# Screening crystals that contain strontium by elastic constant C11

PBEsol calculations in VASP are run on 11 crystals that contain strontium, one at a time, until one shows an elastic constant C11 of 328.6 GPa within 10.0 GPa.

From earlier calculations, the candidates have the following formation energies:

| candidate | structure | formation energy (eV/atom) |
|---|---|---|
| SrMoO3 | cubic perovskite | −2.5366 |
| Sr2NiCuSb2 | P-6m2 | −0.6733 |
| SrIn2H2 | P-3m1 | −0.3175 |
| BaSrHf2O6 | P4/mmm | −3.4824 |
| SrZn5 | P6/mmm | −0.2054 |
| Sr2TaGaO6 | Fm-3m | −2.8819 |
| BaSrZr2O6 | Fm-3m | −3.3760 |
| SrSn2 | P6/mmm | −0.4714 |
| Sr3PCl3 | Pm-3m | −2.0702 |
| Sr3PN | Pm-3m | −0.8533 |
| SrMgFeH6 | F-43m | −0.4216 |

Earlier results for crystals that contain strontium show that those with a higher formation energy mostly have a lower elastic constant C11. This guides the choice.

We begin with SrSn2. Its elastic constant C11 comes out as 46.4 GPa.

Since the value falls short of the target, we pick BaSrZr2O6, with a lower formation energy of −3.3760 eV/atom. Its result is 334.2 GPa.

With this result, the crystal fits the target of 328.6 GPa, and no further candidates are needed. The search took two runs.